**Adjusting strain along [001] under uniaxial stress to reach a set density for CoPt3 (Cu3Au type)**

Task: find the strain along [001] under uniaxial stress at which the density of CoPt3 (Cu3Au type) reaches 19.042 g/cm³, within 0.005 g/cm³. Calculations use PBEsol in GPAW. Runs can only be made at the following settings: -1, -0.5, 0, +0.5 and +1 %.

Run 1 at 0 %: 18.994 g/cm³. The result so far is too low, and stretching a crystal usually lowers its density. On that basis the search continues with −1 %, which returns 19.043 g/cm³. That meets the target of 19.042 g/cm³ within the set tolerance, so no further runs are needed. An interpolation between the runs places exactly 19.042 g/cm³ at about −0.980 %.